### Finding the strain along [11-20] under uniaxial stress that brings Li4GaIn2As (R-3m) to a chosen volume per atom

To find where the volume per atom of Li4GaIn2As (R-3m) comes to 17.260 Å³, within 0.009 Å³, we vary the strain along [11-20] under uniaxial stress and calculate each setting with PBEsol in GPAW 26.7.0. Each candidate setting must come from this list: -0.8, 0, +0.8 and +1.6 %.

The search opens at 0 % with a result of 17.236 Å³.

The value so far is too low. Since stretching a crystal usually gives it more volume, the next run moves to +0.8 %, which gives 17.282 Å³.

Neither 0 % nor +0.8 % hits the target within the tolerance, although these neighbouring settings bracket 17.260 Å³. The closest result belongs to +0.8 %, at 17.282 Å³. Drawing a straight line between the two gives an estimate of about +0.42 % for where the target lies.